I wanted to find the share of Zn replaced by Mg at which Zn4CdO5 (Cm) has a formation energy of -2.0028 eV/atom (tolerance 0.0500 eV/atom), so I ran Quantum ESPRESSO 7.5 with PBE at several settings. The settings available to me are 0, 25, 50, 75 and 100 %, and nothing in between.

My first run, at 0 %, gave -1.3123 eV/atom. The value from my first run was too high, and that run had used the last setting available in that direction. That left one side only, so I tried 25 % and got -1.5548 eV/atom.

A straight line through the last two runs reaches the target at about 71 %. The nearest setting I could use was 75 %, and it gave -2.0332 eV/atom. That falls within the tolerance, so I did not need further runs. It took three runs in all.